The aim is the biaxial strain in the (100) plane at which Ti4CN3 (Cmmm) has an in-plane stress of 3.429 GPa, to within 0.600 GPa. Calculations use PBEsol in VASP 6.6.1. The available settings are -1, -0.5, +0.5 and +1 %. No other setting can be run.

Starting at +1 %, the result is 6.072 GPa.

It is known that more stretching needs more tensile stress. Because the current value is too high, the next run used −0.5 % and obtained −3.192 GPa.

By a straight line through the last two runs, the target lies at about +0.57 %. Taking the nearest setting, +0.5 %, the result is 3.096 GPa.

This is within the tolerance. The search is complete after three runs.